## Effective electron mass screening of crystals that contain oxygen against a target value

Among 16 crystals that contain oxygen, one is sought whose effective electron mass equals 0.43 mₑ to within 0.03 mₑ. Calculations with PBE in VASP are made for a single candidate at a time.

The band gap of each candidate is known from earlier calculations and is listed below.

| candidate | structure | band gap (eV) |
|---|---|---|
| Li2TaSbO6 | P4/m | 1.636 |
| BaNb2Bi2O11 | R-3m | 0.726 |
| Ca2SnO4 | Pbam | 2.706 |
| GaInSn2O6 | R3 | 0.830 |
| SrTiO3 | Amm2 | 2.012 |
| ZnSiO3 | Imm2 | 2.302 |
| Ba2SrSn3O9 | Cmmm | 0.614 |
| ScBO3 | R-3c | 4.135 |
| ZrSi2SnO8 | P1 | 3.319 |
| Ba3AsPO8 | R3m | 4.120 |
| Sr7CaHf8O24 | Pm-3m | 3.731 |
| Zn4Ge3SnO12 | Cm | 1.984 |
| La2LuAlO6 | P-6m2 | 3.294 |
| CsLi3O2 | P-3m1 | 2.061 |
| Ba2Hf4SnPbO12 | Pmm2 | 3.297 |
| SiGe3O8 | C2 | 3.599 |

The choice is guided by earlier results for crystals that contain oxygen, in which a larger band gap usually accompanies a larger effective electron mass. The search starts with Ca2SnO4, which gives 0.37 mₑ. The result lies below the target. The next choice, La2LuAlO6, has a larger band gap of 3.294 eV and gives 0.43 mₑ. This meets the target of 0.43 mₑ to within tolerance, and the search among the crystals ends.